**Crystals that contain strontium screened for mean nearest-neighbour distance**

The task is to find, among 11 crystals that contain strontium, one with a mean nearest-neighbour distance of 2.84 Å, within 0.03 Å. Candidates are calculated one by one with PBEsol in VASP 6.6.1.

The table lists the mean atomic mass of each candidate, which is already known:

```
candidate           mean atomic mass (u)
SrEuTl4 (P-6m2)                    176.2
SrRuO3 (Cmcm)                       47.3
SrPbI2F2 (R-3m)                     97.8
Sr2TaAlS6 (C2/m)                    57.6
SrCd3O4 (R-3m)                      61.1
BaSrZr2Se6 (P-6m2)                  88.1
Sr2CuO3 (Immm)                      47.8
KSrHfBiO6 (F-43m)                   61.0
Sr2VAlO6 (Fm-3m)                    34.9
Sr2VAsO6 (P4/mmm)                   39.7
Sr2VInO6 (P4/mmm)                   43.7
```

Earlier results for crystals that contain strontium show that a higher mean atomic mass mostly goes with a larger mean nearest-neighbour distance. This guides the choice among these candidates.

The search begins with Sr2TaAlS6. The result is 2.49 Å. The result is below the target, so we pick a crystal with a higher mean atomic mass. This is SrPbI2F2, with 97.8 u. It yields 2.83 Å. Its result meets the target of 2.84 Å. This crystal is the answer.